Determination of the pressure yielding a specified lattice parameter b for ZrHf2SiO8 (Cm)

For ZrHf2SiO8 (Cm), the pressure that brings the lattice parameter b to 3.1915 Å within 0.0010 Å was sought through calculations with PBE in VASP. Results can be obtained at 0, 2.5, 5, 7.5 and 10 GPa, and at no other settings.

The calculation at 0 GPa, the first of the series, gave 3.2131 Å. Because pressure usually shortens the lattice parameters, a value that is too high indicates on which side the next setting should lie. Accordingly, 2.5 GPa was tried, with a result of 3.2077 Å. According to a straight line through the two latest results, the target lies at about 10.0 GPa. At 10 GPa, the nearest possible setting, 3.1867 Å was obtained. By a linear estimate, the target is reached at about 8.3 GPa. The run at the nearest setting, 7.5 GPa, yielded 3.1909 Å. As this falls within the tolerance, no further settings were examined.